Objective: identify which of 11 crystals of two elements has a density of states near the Fermi level of 0.142 states/eV per atom, within 0.010 states/eV per atom. The density of states near the Fermi level is calculated for one candidate at a time with PBEsol+D3 in GPAW. Structures used in these calculations had been relaxed with r2SCAN. For guidance, the previously known mean atomic mass of each candidate is listed.

```
candidate    structure  mean atomic mass (u)
SiC               Pmma                    20
LaAu2           P6/mmm                   178
CaIn         CsCl type                    77
Si5C3               Pm                    22
Al3Cu2           P-3m1                    42
SiC          NiAs type                    20
AuSn4             Ccce                   134
TlBi       zinc blende                   207
In4Au             Ccce                   131
GaAu              Pnma                   133
Al5Cd3            P2/m                    59
```

Earlier results for crystals of two elements show that those with a higher mean atomic mass mostly have a higher density of states near the Fermi level. This guides the choice of candidates.

The search begins with TlBi, which gives 0.245 states/eV per atom. To lower the result, AuSn4 is chosen, whose mean atomic mass is lower (134 u). Its value is 0.441 states/eV per atom. The value for AuSn4 deviates from the trend expected from its mean atomic mass. Factors other than mean atomic mass evidently contribute. The search goes on. Since the value exceeds the target, the search moves to a lower mean atomic mass. Si5C3, at 22 u, gives 0.249 states/eV per atom. Above target. Selecting a lower mean atomic mass: SiC (Pmma), mean atomic mass 20 u, result 0.141 states/eV per atom. The search is complete: the crystal sought has been identified after four runs.